## Going through crystals of space group P4/mmm that contain oxygen for one with the wanted band gap

Looking for a band gap of 1.83 eV within 0.10 eV among 9 crystals of space group P4/mmm that contain oxygen, calculating one candidate at a time with PBE in ABINIT 10.8.3.

For a start, here is the formation energy of each candidate from earlier calculations.

```
candidate   formation energy (eV/atom)
KYHf2O6                         -3.129
Ba2SrZr3O9                      -3.243
Sr2ZrSnO6                       -2.675
Sr3Ti2SnO9                      -2.788
Sr2Ni2O5                        -1.632
Sr2RuSnO6                       -1.908
RbYHf2O6                        -3.103
CsYHf2O6                        -3.052
Sr2RuPbO6                       -1.623
```

Earlier work on crystals of space group P4/mmm that contain oxygen suggests a rule of thumb: where the formation energy is higher, the band gap is mostly smaller. We follow it here.

We started with KYHf2O6. Its band gap comes out at 3.13 eV. Too high, so we chose Sr3Ti2SnO9, with a higher formation energy of -2.788 eV/atom. It gives 1.89 eV. This is the crystal we were looking for, found after two runs.